# Biaxial strain in the (10-10) plane and the mean nearest-neighbour distance of CdS (P6_3mc)

The task is to find the biaxial strain in the (10-10) plane at which the mean nearest-neighbour distance of CdS (P6_3mc) reaches 2.5306 Å, within 0.0004 Å. PET-MAD-S 1.6+D3(BJ) calculations in UPET provide the answer. The available runs cover 0, +0.5, +1 and +1.5 % and no settings in between.

Starting at +1 %, the result is 2.5360 Å.

The current result is too high, and stretching a crystal usually moves its atoms apart. The search therefore tries 0 % next and obtains 2.5306 Å.

That meets the target of 2.5306 Å within the tolerance, and the search stops.